At which biaxial strain in the (001) plane does the in-plane stress of Cs2YAgCl6 (Fm-3m) reach 0.7 GPa, within 0.1 GPa? Calculations with PBEsol in VASP are used to find out. Calculations are available only at -2, -1, +1 and +2 %.

A first calculation at +1 % yields 0.4 GPa.

The current result is too low, and more stretching needs more tensile stress. This points to +2 % as the next setting. The run there gives 0.7 GPa.

This meets the tolerance. The search is complete.